For Rb2WO4 (C2/m), the biaxial strain in the (001) plane is sought at which the minimum direct gap comes to 4.66 eV, with a tolerance of 0.01 eV. The runs are PBEsol calculations performed in VASP. The set of settings at which runs are possible is limited to 0, +0.75, +1.5 and +2.25 %.

The initial run is made at +2.25 % and yields 4.62 eV. The search began at an extreme of the available settings. The value obtained there was too low, which leaves only settings on one side. Of these, +1.5 % is taken next and gives 4.66 eV. The target, 4.66 eV, is thus reached within the tolerance after two runs.